# A target maximum zone-centre phonon frequency without LO shift among crystals of space group Amm2

Which of 11 crystals of space group Amm2 has a maximum zone-centre phonon frequency without LO shift of 712 cm⁻¹, within 20 cm⁻¹? We answer this one candidate at a time. Each calculation uses SevenNet-l3i5 in SevenNet 0.13.0. Earlier calculations give the mean nearest-neighbour distance of each candidate. The table lists these values.

| candidate | mean nearest-neighbour distance (Å) |
|---|---|
| MgZn2CdSe4 | 2.5244 |
| MgZn2CdS4 | 2.3963 |
| Si5Ge3 | 2.3951 |
| TiTaAl4 | 2.7252 |
| KScPb2O6 | 2.1810 |
| HfTi4Ta5Si6 | 2.6107 |
| Fe2CoNi3B6 | 1.9479 |
| Zr2HfPb3O9 | 2.1201 |
| Ni4CuAuSn2 | 2.6027 |
| MgTa2SnO8 | 1.9358 |
| Sr2TiPbO6 | 2.0770 |

Earlier results for crystals of space group Amm2 show a pattern. Those with a larger mean nearest-neighbour distance mostly have a lower maximum zone-centre phonon frequency without LO shift. This guides the choice. The search begins with Si5Ge3. It gives 437 cm⁻¹. The value falls short of the target. We pick a smaller mean nearest-neighbour distance. Sr2TiPbO6 has 2.0770 Å and yields 701 cm⁻¹. This crystal fits. The search is complete after two runs.